We ask which of 10 films with (0001) faces has a work function of 4.9 eV, within 0.1 eV. The work function is calculated with PBEsol in Quantum ESPRESSO 7.5, one candidate at a time. Each candidate's mean nearest-neighbour distance is known from earlier calculations. These values are shown below.

<table>
<tr><th>candidate</th><th>crystal structure</th><th>film</th><th>mean nearest-neighbour distance (Å)</th></tr>
<tr><td>ZrCu2P2(0001)</td><td>P-3m1</td><td>12.2 Å</td><td>2.32</td></tr>
<tr><td>Sc(0001)</td><td>hcp</td><td>20.3 Å</td><td>3.14</td></tr>
<tr><td>NbW2Mo4(0001)</td><td>–</td><td>13 Å, Nb at the surface</td><td>2.63</td></tr>
<tr><td>LaY(0001)</td><td>–</td><td>12 Å, Y at the surface</td><td>3.43</td></tr>
<tr><td>Ti3In(0001)</td><td>–</td><td>7 Å, In at the surface</td><td>2.85</td></tr>
<tr><td>LiFe6Ge4(0001)</td><td>R-3m</td><td>12.8 Å</td><td>2.43</td></tr>
<tr><td>Cu3Sn(0001)</td><td>P6_3/mmc</td><td>8.5 Å</td><td>2.60</td></tr>
<tr><td>Ru(0001)</td><td>–</td><td>8 Å, Ru at the surface</td><td>2.57</td></tr>
<tr><td>Pb(0001)</td><td>hcp</td><td>14.6 Å</td><td>3.41</td></tr>
<tr><td>InMo3Se3(0001)</td><td>P6_3/m</td><td>11.2 Å</td><td>2.64</td></tr>
</table>

Earlier results give a useful pointer here: among films with (0001) faces, those with a larger mean nearest-neighbour distance tend, in most cases, to have a smaller work function.

We begin with Pb(0001), for which the calculation gives 3.8 eV.

That falls short of the target, which points to a smaller mean nearest-neighbour distance. The next candidate is InMo3Se3(0001) (2.64 Å), and it yields 4.5 eV.

This is too low, so a crystal with a smaller mean nearest-neighbour distance is chosen next: LiFe6Ge4(0001), with a mean nearest-neighbour distance of 2.43 Å. It gives 4.9 eV.

That crystal meets the target within the tolerance, so the search concludes here, having taken three runs.